**Target surface energy in films that contain zinc**

We search 12 films that contain zinc for a surface energy of 0.73 J/m², within 0.04 J/m². One candidate is calculated at a time, with SevenNet-0 in SevenNet.

For each candidate, the mean nearest-neighbour distance is known from earlier calculations. The table shows these values.

| candidate | crystal structure | film | mean nearest-neighbour distance (Å) |
|---|---|---|---|
| Mg3Zn2CdO6(10-10) | P31m | 14.9 Å | 1.985 |
| ZnCuTe2(11-20) | P3m1 | 8.3 Å | 2.561 |
| MgZn4O5(100) | C2/m | 17.4 Å | 2.064 |
| ZnSiN2(11-20) | R3m | 4.6 Å | 1.756 |
| ZnCd2HgO4(11-20) | P3m1 | 8.7 Å | 2.080 |
| Zn5Se2S3(11-20) | R3m | 7.7 Å | 2.328 |
| MgZn2(10-10) | P6_3/mmc | 4.5 Å | 2.726 |
| SrZnO2(010) | Pnma | 6.6 Å | 2.073 |
| ZnCd2Te3(100) | Imm2 | 6.7 Å | 2.708 |
| ZnGaAgSe3(010) | Cm | 10.0 Å | 2.456 |
| MgZn2Te3(11-20) | P3m1 | 8.9 Å | 2.656 |
| MgZn2O3(010) | Imm2 | 14.5 Å | 1.967 |

In earlier results for films that contain zinc, the mean nearest-neighbour distance and the surface energy mostly move in opposite directions. A larger mean nearest-neighbour distance points to a lower surface energy. This guides the search. First candidate: ZnCd2HgO4(11-20). Result: 0.43 J/m². The result is below the target. Next is ZnSiN2(11-20), whose mean nearest-neighbour distance is smaller, at 1.756 Å. It gives 1.14 J/m². The last two results give a linear estimate: a mean nearest-neighbour distance of about 1.943 Å. Of the candidates left, MgZn2O3(010) is closest, at 1.967 Å. It gives 0.92 J/m². A straight line through the last two results points to a mean nearest-neighbour distance of about 2.149 Å. So SrZnO2(010), with 2.073 Å, is next. This gives 0.77 J/m². This is the one that was looked for. The search stops after four runs.